## How the volume per atom of AlNi (R-3m) responds to biaxial strain in the (0001) plane

We seek the biaxial strain in the (0001) plane for which the volume per atom of AlNi (R-3m) equals 13.19 Å³ within 0.04 Å³. The calculations are done with PBE using SIESTA. Only the settings 0, +1.5, +3 and +4.5 % were available for the runs.

A first calculation at 0 % returns 12.63 Å³.

The result so far is too low. It is known that stretching a crystal usually gives it more volume. The next run therefore uses +1.5 %. It gives 12.91 Å³.

A linear estimate from the last two points puts the target near +3.0 %. We run at +3 %, the closest setting available. The result is 13.19 Å³.

This value meets the target of 13.19 Å³ within the tolerance. The search is complete.

The runs described above are summarised here in the order in which they were performed.

| strain (%) | volume per atom (Å³) |
|---|---|
| 0 | 12.63 |
| 1.5 | 12.91 |
| 3 | 13.19 |